The task: find among 16 crystals that contain sulfur one whose shear modulus is 20 GPa, within 1 GPa. I worked through the candidates one at a time with PET-OMat-S+D3(BJ) in UPET. Earlier calculations already give the volume per atom of each candidate, and I have collected them in the table below.

\begin{tabular}{lr}
\hline
candidate & volume per atom (Å³) \\
\hline
InBiS3 (R3m) & 23.681 \\
Co4Sb3AsS4 (R3) & 15.511 \\
Ga5CuS8 (P-42m) & 20.181 \\
Ga2Tl2Se3S (P3m1) & 26.707 \\
HfSnS4 (P-3m1) & 22.075 \\
In2SeS (P-3m1) & 27.868 \\
HfS2 (CdI2 type) & 21.497 \\
ZnBe3Te2S2 (R3m) & 19.151 \\
Sn3SeS5 (Cm) & 23.411 \\
LuScB2S6 (R-3) & 19.568 \\
Cd4SnS6 (Cc) & 24.389 \\
Sc2Zn2S5 (P-3m1) & 18.544 \\
MnS2 (P-1) & 15.608 \\
Sb2S3 (R-3m) & 23.858 \\
Y4MgZnS8 (F-43m) & 23.573 \\
GaIn3TeSeS2 (P3m1) & 27.961 \\
\hline
\end{tabular}

Among crystals that contain sulfur, earlier results suggest that a larger volume per atom mostly goes with a lower shear modulus. That gave me a way to choose. I started with InBiS3, which gives 16 GPa. That is too low, so next comes a crystal with a smaller volume per atom: Sn3SeS5, with 23.411 Å³. It gives 20 GPa. That value is what I was looking for, so the search ends with this crystal.